Question: at what strain along [001] under uniaxial stress does the uniaxial stress of SnGeSiC (Pmn2_1) reach -1.20 GPa, within 0.20 GPa? I answered this with PBEsol calculations in VASP 6.6.1. Only -2, -1, +1 and +2 % can be run, and nothing in between.

At +1 % the result is 1.18 GPa. The last value is too high, and more stretching needs more tensile stress. The next setting is therefore -2 %, with a result of -2.33 GPa. From a linear estimate the target lies at about -1.0 %, so next is -1 %, the closest available. It gives -1.20 GPa. That is within the tolerance of the target, so the search stops here after three runs.